Which biaxial strain in the (001) plane gives BaF2 (fluorite) the wanted mean nearest-neighbour distance

The target is a mean nearest-neighbour distance of 2.6506 Å for BaF2 (fluorite), within 0.0020 Å, and the setting to find is the biaxial strain in the (001) plane. The runs used PBEsol in VASP. The available settings for runs are -3, -2, -1 and 0 %, and no others.

I started at 0 %, which gives 2.6547 Å. The value so far is too high. Since stretching a crystal usually moves its atoms apart, the next run was -1 %, which gave 2.6456 Å. The search ends without a setting inside the tolerance. -1 % and 0 % are neighbours, and 2.6506 Å falls between their results, yet both miss it. 0 % comes closest with 2.6547 Å. Interpolating linearly between the two gives about -0.5 % for 2.6506 Å.